At which share of Cl replaced by H does LiCl (rock salt) reach a transverse speed of sound of 3.651 km/s, within 0.100 km/s? We determine this by PBEsol calculations with Quantum ESPRESSO. No settings other than 0, 25, 75 and 100 % can be used for a run.

We start at 75 % and obtain 4.970 km/s.

That is too high. With one run we cannot tell which way to go, so a second run is made at 25 %. It gives 3.646 km/s.

With this, the target of 3.651 km/s is met within the tolerance, and the search stops.